Which of 10 films that contain oxygen has an electron affinity of 2.309 eV, within 0.100 eV? We calculate the electron affinity one candidate at a time with WC in SIESTA 5.4.2. A relaxation with PBEsol provides the crystal structures for these calculations. We start from the band gap of each candidate, which earlier calculations provide. These values appear in the table below.

| candidate | crystal structure | film | band gap (eV) |
|---|---|---|---|
| Y10Se2O13(100) | – | 11 Å, Se at the surface | 1.221 |
| Y2ScAlO6(11-20) | P-6m2 | 7.0 Å | 3.248 |
| Na2SO4(001) | Fddd | 12.3 Å | 5.050 |
| ZrHfO4(110) | I4_1/a | 5.4 Å | 2.846 |
| MgSiO3(100) | C2/m | 20.7 Å | 3.189 |
| TaCrO4(100) | Pmn2_1 | 7.6 Å | 0.146 |
| Ti2N2O(010) | Cmc2_1 | 12.0 Å | 2.106 |
| TiCrO4(100) | Pmn2_1 | 4.4 Å | 0.445 |
| Sr2TiO4(001) | I4/mmm | 18.8 Å | 1.942 |
| MgTaNbO6(100) | P-42_1m | 9.5 Å | 2.749 |

For films that contain oxygen, earlier results link a larger band gap to a smaller electron affinity in most cases, and we pick candidates accordingly.

We start with MgTaNbO6(100), which gives 5.017 eV.

Too high, so we pick Na2SO4(001), with a larger band gap of 5.050 eV, and get 1.796 eV.

The value falls short, and Y2ScAlO6(11-20) (band gap 3.248 eV, which is smaller) comes next, giving 1.753 eV.

Contrary to the rule of thumb, the value for Y2ScAlO6(11-20) lies further off, so the band gap is not the whole story. We need a higher result, so we take ZrHfO4(110), with a smaller band gap of 2.846 eV. The calculation gives 2.265 eV.

This crystal matches the target of 2.309 eV, and the search ends.